This entry records a search for the biaxial strain in the (001) plane at which CuO (Cmce) has a volume per atom of 10.090 Å³, to within 0.030 Å³. All runs use r2SCAN+rVV10 in VASP 6.6.1. No settings other than -2.4, -1.2, 0, +1.2 and +2.4 % could be computed in this series.

The initial run at +2.4 % returned 10.269 Å³. It is known that stretching a crystal usually gives it more volume. As the present value is too high, the search moved to 0 %, which gave 9.957 Å³. According to a linear estimate based on the last two runs, the target lies at about +1.0 %. The nearest possible setting is +1.2 %, and it gave 10.102 Å³. With 10.102 Å³ at +1.2 %, the target of 10.090 Å³ is met. The search is complete after three runs.